The hunt for a set surface energy among films that contain tin

Calculations with PBEsol in GPAW are made one candidate at a time, to find which of 15 films that contain tin has a surface energy of 0.19 J/m², within 0.04 J/m².

For every candidate, the mean nearest-neighbour distance is known from previous calculations:

```
candidate          crystal structure    film  mean nearest-neighbour distance (Å)
MgCuSn(110)             half-Heusler   8.7 Å                               2.6233
GeSnTeSe(11-20)                  R3m   8.4 Å                               2.6793
GeSnO4(001)                  P-42_1m   6.1 Å                               1.8279
Ge2SnTe2Se(11-20)               P3m1   8.3 Å                               2.7077
MnNi2Sn(110)                 Heusler   6.3 Å                               2.5149
SnPb2S3(100)                    Immm   8.3 Å                               2.6636
SnSe(001)                  rock salt  17.8 Å                               2.7968
SnPb5Se6(010)                   C2/m  12.9 Å                               2.8511
BaAu2Sn2(100)                 P4/nmm   4.8 Å                               2.8288
SnSiO4(100)                  P-42_1m   8.9 Å                               1.8021
GeSnSb2(11-20)                   R3m   4.8 Å                               2.8070
MnSn2(101)                    I4/mcm   6.2 Å                               2.6550
Si2Ge2SnC(100)                  Imm2   5.4 Å                               2.1720
CdSnPbTe3(11-20)                P3m1   4.4 Å                               2.8817
MnCu2Sn(100)                    Ama2   4.3 Å                               2.5756
```

Among films that contain tin, a larger mean nearest-neighbour distance has mostly gone together with a lower surface energy in earlier results, and that pattern guides the search.

A calculation for SnSiO4(100) opens the search and yields 1.09 J/m².

Too high, then. Next is MnCu2Sn(100), whose mean nearest-neighbour distance of 2.5756 Å is larger, and it yields 1.14 J/m².

Here MnCu2Sn(100) goes the wrong way, which shows that mean nearest-neighbour distance is not the whole story. The search continues. Since the value is above the target, CdSnPbTe3(11-20) follows, its mean nearest-neighbour distance of 2.8817 Å being larger. It returns 0.20 J/m².

That matches the target of 0.19 J/m², so this crystal is the one sought.